# Finding the biaxial strain in the (100) plane that gives WMoTe4 (Cm) the volume per atom we want

At what biaxial strain in the (100) plane does the volume per atom of WMoTe4 (Cm) reach 25.9 Å³, to within 0.1 Å³? In this example we answer that question with rev-vdW-DF2 calculations in VASP 6.6.1. We are limited to a fixed set of settings here, namely -1, 0, +1 and +2 %, so no other values can be chosen.

Our first calculation is at 0 %. The result is 25.6 Å³. So far the value is too low. Since stretching a crystal usually gives it more volume, the next setting to try is +1 %, which gives 25.9 Å³. That meets the target: at +1 % the value is 25.9 Å³.